We want the mean nearest-neighbour distance of WSi2 (I4/mmm) to be 2.544 Å, within 0.004 Å. The question is which strain along [001] under uniaxial stress gives this. Calculations with PET-MAD-S 1.6 in UPET answer it. The allowed settings are -3.6, -2.4, -1.2 and 0 %. We cannot run a calculation at any other setting.

The first setting is -1.2 %. The value there is 2.572 Å. We have a value that is too high. It is known that stretching a crystal usually moves its atoms apart. This points to -2.4 % as the next setting. That run gives 2.542 Å. The result lies within the tolerance. We are done after two runs. If we interpolate between the runs, the value 2.544 Å lies at about -2.32 %.